# Searching among crystals of space group Pm-3m for a target volume per atom

Which of 12 crystals of space group Pm-3m has a volume per atom of 28.5 Å³, within 0.8 Å³, is settled here by calculating the candidates one after another with PBE+D3(BJ) in the unnamed plane-wave code.

Each candidate's mean atomic mass is known in advance, as the following table shows.

```
candidate  mean atomic mass (u)
Na3HSe                    29.79
CaB6                      14.99
Ag                       107.87
Sb                       121.76
Br                        79.90
Na3TeH                    39.52
Ca                        40.08
Sr3SnO                    79.51
LaB6                      29.11
As                        74.92
P                         30.97
Pd3PbC                   107.69
```

Within crystals of space group Pm-3m, earlier results show that the volume per atom is mostly larger where the mean atomic mass is higher. This tendency guides the selection.

Starting with As, the calculation gives 19.4 Å³. Next comes Ag, chosen for its higher mean atomic mass of 107.87 u because the last result was too low, and it yields 19.9 Å³. With the value too low, Sb follows, having a higher mean atomic mass of 121.76 u. It gives 28.7 Å³. Here the tolerance is met, and this crystal is the one that was looked for.